Screening crystals that contain aluminium by longitudinal speed of sound

Among 15 crystals that contain aluminium, which one reaches a longitudinal speed of sound of 6.98 km/s within 0.08 km/s? The longitudinal speed of sound is calculated for a single candidate at a time, using PET-OMAD-S in UPET.

From earlier calculations, the volume per atom of each candidate is already known, and the table below lists these values.

```
candidate          volume per atom (Å³)
Sc3AlPb (Pm-3m)                    25.9
Al3In2Sb2P3 (Cm)                   25.6
Al3Ga2InSb6 (P1)                   29.7
Al2RuOs (P4/mmm)                   13.3
Al2In3P5 (I-4m2)                   23.3
TiTaAlW (F-43m)                    16.0
Al5As3P2 (Cm)                      21.9
AlInS3 (R32)                       19.5
AlGa2InP4 (P-4m2)                  21.5
AlWPC (P3m1)                       15.3
BeAl2Rh3 (P-3m1)                   12.3
AlInO3 (R3c)                       10.2
MgAl3InCdS8 (R3m)                  19.8
TaAl7Rh3W (P312)                   14.8
HfAlPd2 (Heusler)                  16.0
```

To choose the next candidate, we rely on a trend seen in earlier results for crystals that contain aluminium: a larger volume per atom mostly comes with a lower longitudinal speed of sound. Starting with Al5As3P2, we get 6.23 km/s. To bring the result up, we choose TiTaAlW, whose volume per atom is smaller at 16.0 Å³. The calculation gives 4.43 km/s. The rule of thumb fails for TiTaAlW, whose result lies further from the target. So the volume per atom is not all that counts. We continue. To bring the result up, we choose AlInO3, whose volume per atom is smaller at 10.2 Å³. The calculation gives 6.98 km/s. With this result inside the tolerance, the search has found its crystal after three runs.